The target is a lattice parameter c of 22.8900 Å for Ti9Nb (P-6m2), to within 0.0500 Å. Runs with GFN1-xTB in tblite at different values of the pressure are used to locate it. The available settings for this search are 0, 5, 10 and 20 GPa, so the answer has to be taken from these alone.

Starting at 0 GPa, we obtain 23.4117 Å. Because pressure usually shortens the lattice parameters, a result that is too high tells us which side of the range to try next. We therefore choose 5 GPa and obtain 23.1303 Å. Drawing a straight line through the two most recent points gives roughly 9.3 GPa for the target. The closest setting we can use is 10 GPa, and it yields 22.8813 Å. The search is therefore complete after three runs.